## Target strain normal to the plane of HfO2 (I4_1/amd) and the corresponding biaxial strain in the (001) plane

For HfO2 (I4_1/amd), the biaxial strain in the (001) plane that brings the strain normal to the plane to -1.21 % within 0.10 % was sought through calculations with PBEsol in VASP. Calculations can be performed only at the following settings: -1, -0.5, +0.5 and +1 %.

The search was begun at -1 %, where 1.32 % was obtained.
The result up to this point was too high. This, together with the fact that a crystal that is stretched in a plane usually gets thinner across it, led to +0.5 % being calculated next, and -0.62 % was obtained.
A straight line through the last two runs reaches the target at about +0.96 %. The nearest available setting, +1 %, gave -1.23 %.
With this, the target was reached to within the tolerance after three runs in total.